## Finding the biaxial strain in the (110) plane that gives Sc3In2N5 (I4/mmm) a chosen volume per atom

I tried to determine the biaxial strain in the (110) plane at which Sc3In2N5 (I4/mmm) reaches a volume per atom of 11.651 Å³, allowing a deviation of 0.020 Å³. All runs were done with PBEsol in VASP 6.6.1. My calculations are limited to the settings -0.75, 0, +0.75 and +1.5 %.

I started at 0 % and got 11.765 Å³. The value so far was too high. Since stretching a crystal usually gives it more volume, I moved to −0.75 %, which gave 11.651 Å³. Since this lies within the tolerance, I took it as the final result and stopped.